This search looks for the strain along [1-100] under uniaxial stress that brings the density of Mn3Fe8Co (R32) to 9.13 g/cm³ (tolerance 0.01 g/cm³). Calculations use PET-OMat-S in UPET. The available settings are limited to -2.25, -1.5, -0.75 and 0 %, and the answer must be sought among these.

Starting point 0 %, result 9.03 g/cm³. The value so far is too low. Since stretching a crystal usually lowers its density, the next run uses -1.5 %, which gives 9.10 g/cm³. Going by a linear estimate, about -2.14 %. The nearest setting is -2.25 %, giving 9.13 g/cm³. Close enough to 9.13 g/cm³, so we're done.